# Adjusting strain along [010] under uniaxial stress to reach a chosen volume per atom in CuAg2Sn (Pm)

Goal: a volume per atom of 17.341 Å³ (tolerance 0.007 Å³) for CuAg2Sn (Pm), by adjusting the strain along [010] under uniaxial stress. Method: PET-MAD-S 1.6 in UPET. I can only run calculations at the following settings: 0, +1.2, +2.4 and +3.6 %.

The first run, at 0 %, gave 17.295 Å³.
At this point the result is too low. I know that stretching a crystal usually gives it more volume, so the next setting to try is +2.4 %. It gave 17.383 Å³.
From a straight line through the last two runs I expected the target near +1.3 %. The run at +1.2 %, the nearest setting, gave 17.337 Å³.
The result lies within the tolerance of the target, so no further runs are needed.